Take Ni2SiGe (P2_1/m). Which pressure gives it a lattice parameter c of 5.77 Å, to within 0.01 Å? We'll find out by running PBE in VASP 6.6.1. We can't pick any setting we like. We can run at 0, 2, 4, 6 and 8 GPa, and only there.

The first run is at 2 GPa, and it gives 5.74 Å.

The last value was too low. We know pressure usually shortens the lattice parameters. That tells us the side to search. 0 GPa is next, and it gives 5.77 Å.

That is within the tolerance. We stop here.